Protocol: setting the volume per atom of Mn5Pt2Re (P4/mmm) through the biaxial strain in the (001) plane

We look for the biaxial strain in the (001) plane that brings the volume per atom of Mn5Pt2Re (P4/mmm) to 13.34 Å³ within 0.05 Å³, calculating with PBE in the unnamed code. The possible settings for a run are limited to -3, -1.5, 0, +1.5 and +3 %, so the answer has to be found among these values.

Starting at 0 %, the result is 13.11 Å³. So far the result is too low. It is known that stretching a crystal usually gives it more volume. The search therefore continues with +1.5 %, and the calculation returns 13.37 Å³. With this the target of 13.34 Å³ is met within the tolerance, and the search is complete.